The question is which biaxial strain in the (111) plane gives AlN (zinc blende) a minimum optical phonon frequency of 598.23 cm⁻¹, with a tolerance of 3.00 cm⁻¹. Runs with PW91 in VASP settle it. The calculations cover only the settings -2, -1, +1 and +2 %.

We begin at -1 % and obtain 647.93 cm⁻¹. The result lies above the target. Since a single run does not show the direction, we try -2 % next and obtain 658.54 cm⁻¹. The last step goes the wrong way, so we turn to +1 %, on the other side. It gives 619.43 cm⁻¹. Drawing a straight line through the last two results, we expect the target at about +2.6 %. The nearest setting we can use is +2 %, which yields 599.64 cm⁻¹. Here the result reaches the target of 598.23 cm⁻¹ within the tolerance, and the search ends.

The following table lists every run described above, in the order in which it was made.

| strain (%) | min. optical phonon at Γ (cm⁻¹) |
|---|---|
| -1 | 647.93 |
| -2 | 658.54 |
| 1 | 619.43 |
| 2 | 599.64 |